Among 11 crystals of space group Cm that contain nitrogen, we want the one that reaches a mean nearest-neighbour distance of 2.28 Å, within 0.02 Å. We compute the mean nearest-neighbour distance with PBE in VASP, one crystal after another.

We start with what we have, the mean atomic mass of every candidate:

\begin{tabular}{lr}
\hline
candidate & mean atomic mass (u) \\
\hline
Ta5NbN6 & 90.14 \\
Ga6SbAs3PN & 67.49 \\
GaInN2 & 53.14 \\
Ga6As4PN & 63.58 \\
Y2AlInN4 & 46.96 \\
Al2Ga2AsP2N & 43.04 \\
GaIn5N6 & 60.66 \\
GaIn2BN4 & 45.78 \\
Zr3Ti3MoN7 & 43.66 \\
Hf2CN & 95.75 \\
In2B2PN3 & 40.53 \\
\hline
\end{tabular}

If we look at earlier results for crystals of space group Cm that contain nitrogen, a higher mean atomic mass mostly comes with a larger mean nearest-neighbour distance. We choose the next candidate with that in mind.

1. We start with Ta5NbN6, and its mean nearest-neighbour distance comes out at 2.09 Å.
2. The result is below the target, so we go for a higher mean atomic mass. With Hf2CN, at 95.75 u, we get 2.28 Å.

This crystal meets 2.28 Å, and we need to look no further.